Find which of 11 crystals that contain indium has a shear modulus within 3.0 GPa of 18.3 GPa. Each candidate is calculated in turn, using MACE-MPA-0+D3(BJ) in MACE 0.3.16. For reference, earlier calculations provide the mean nearest-neighbour distance of every candidate:

| candidate | structure | mean nearest-neighbour distance (Å) |
|---|---|---|
| Sc3Al2Ga2InO12 | R3 | 1.95 |
| Al5InAs3P3 | P1 | 2.39 |
| InTl3CdAs4Se | R3m | 2.66 |
| InAgI2Br2 | P2/m | 2.78 |
| LuAl2InO6 | Cm | 1.85 |
| InSiCN | P3m1 | 1.90 |
| AlIn7Te2Se3S3 | P3m1 | 2.63 |
| Al3GaIn4Se4S4 | Pm | 2.48 |
| In8As5P3 | P2 | 2.59 |
| MgHfIn6O12 | C2 | 2.06 |
| InCdAgSe3 | Cm | 2.61 |

Earlier results suggest that, for crystals that contain indium, a larger mean nearest-neighbour distance usually comes with a lower shear modulus, so we choose accordingly.

First, AlIn7Te2Se3S3: 13.8 GPa. Below target, so the next candidate has a smaller mean nearest-neighbour distance. This is InCdAgSe3, at 2.61 Å, giving 9.8 GPa. For InCdAgSe3 the value moved the wrong way, so the mean nearest-neighbour distance is clearly not the only factor. The search carries on. Since the value falls short of the target, we choose a smaller mean nearest-neighbour distance: Al3GaIn4Se4S4 (2.48 Å), which gives 18.2 GPa. This is the crystal we were looking for, so the search ends here.